Determination of the share of Te replaced by Se that yields a prescribed density in ZnCdTe2 (R3m)

For ZnCdTe2 (R3m), the share of Te replaced by Se giving a density of 5.793 g/cm³ within 0.010 g/cm³ is searched for, using Stillinger-Weber as implemented in LAMMPS 22 Jul 2025. The settings considered here are restricted to 0, 25, 50, 75 and 100 %.

Starting at 25 %, the calculation gives 5.764 g/cm³.

The result falls short of the target. A second run, at 0 %, is needed to establish the direction, and it gives 5.795 g/cm³.

The target is thus reached within the tolerance, and the search was completed after two runs.